# Re (P6_3/mmc): finding the strain along [0001] under uniaxial stress that gives the wanted density

I wanted the strain along [0001] under uniaxial stress at which Re (P6_3/mmc) has a density of 20.69 g/cm³, to within 0.02 g/cm³. To find it, I ran r2SCAN in VASP. The only settings available for runs are 0, +1, +2 and +3 %.

Starting at 0 %, I get 21.04 g/cm³. The result so far is too high. Since stretching a crystal usually lowers its density, I moved to +2 %, which gives 20.82 g/cm³. By a straight line through the two latest results the target lies at about +3.2 %. At +3 %, the closest available, I get 20.70 g/cm³. That is within the tolerance, so the search ends here.

Below is the full list of runs, in the same order as I carried them out.

\begin{tabular}{lr}
\hline
strain (\%) & density (g/cm³) \\
\hline
0 & 21.04 \\
2 & 20.82 \\
3 & 20.70 \\
\hline
\end{tabular}